A target minimum direct gap among films with (10-10) faces that contain selenium

The search covers 14 films with (10-10) faces that contain selenium and looks for a minimum direct gap of 0.6 eV, allowing 0.1 eV. Candidates are calculated singly with PBE, using VASP.

Earlier calculations already provide the mean nearest-neighbour distance for every candidate, and these values are collected in the following table.

```json
[
  {"candidate": "Mg3Te2Se(10-10)", "crystal structure": "P6_3mc", "film": "11.7 Å", "mean nearest-neighbour distance (Å)": 2.664},
  {"candidate": "CdSe(10-10)", "crystal structure": "wurtzite", "film": "15.2 Å", "mean nearest-neighbour distance (Å)": 2.645},
  {"candidate": "MgCd2Se3(10-10)", "crystal structure": "P6_3mc", "film": "7.5 Å", "mean nearest-neighbour distance (Å)": 2.579},
  {"candidate": "Zn4SeS3(10-10)", "crystal structure": "–", "film": "13 Å, Se at the surface", "mean nearest-neighbour distance (Å)": 2.348},
  {"candidate": "Zn3Te2Se(10-10)", "crystal structure": "–", "film": "11 Å, Se at the surface", "mean nearest-neighbour distance (Å)": 2.543},
  {"candidate": "Pb3Te2Se(10-10)", "crystal structure": "P-3m1", "film": "11.8 Å", "mean nearest-neighbour distance (Å)": 3.043},
  {"candidate": "ZnSe(10-10)", "crystal structure": "wurtzite", "film": "3.5 Å", "mean nearest-neighbour distance (Å)": 2.404},
  {"candidate": "Cd3Te2Se(10-10)", "crystal structure": "–", "film": "12 Å, Se at the surface", "mean nearest-neighbour distance (Å)": 2.738},
  {"candidate": "Zn3SeS2(10-10)", "crystal structure": "–", "film": "10 Å, Se at the surface", "mean nearest-neighbour distance (Å)": 2.345},
  {"candidate": "CdPbSeS(10-10)", "crystal structure": "P6_3mc", "film": "7.1 Å", "mean nearest-neighbour distance (Å)": 2.665},
  {"candidate": "Mg2TeSe(10-10)", "crystal structure": "–", "film": "7 Å, Se at the surface", "mean nearest-neighbour distance (Å)": 2.825},
  {"candidate": "Pb4SeS3(10-10)", "crystal structure": "R-3m", "film": "4.9 Å", "mean nearest-neighbour distance (Å)": 2.778},
  {"candidate": "Zn2SeS(10-10)", "crystal structure": "P6_3mc", "film": "3.4 Å", "mean nearest-neighbour distance (Å)": 2.298},
  {"candidate": "MgZnSe2(10-10)", "crystal structure": "P6_3mc", "film": "3.6 Å", "mean nearest-neighbour distance (Å)": 2.427}
]
```

Since, among films with (10-10) faces that contain selenium, the minimum direct gap has mostly been smaller where the mean nearest-neighbour distance is larger, the workflow takes this into account when choosing the next candidate. The first calculation, for Mg2TeSe(10-10), yields 1.6 eV. With the last result too high, Pb3Te2Se(10-10) is chosen next for its larger mean nearest-neighbour distance of 3.043 Å. Its calculation gives 0.6 eV. The result matches the target of 0.6 eV within the tolerance, so the search stops with this crystal.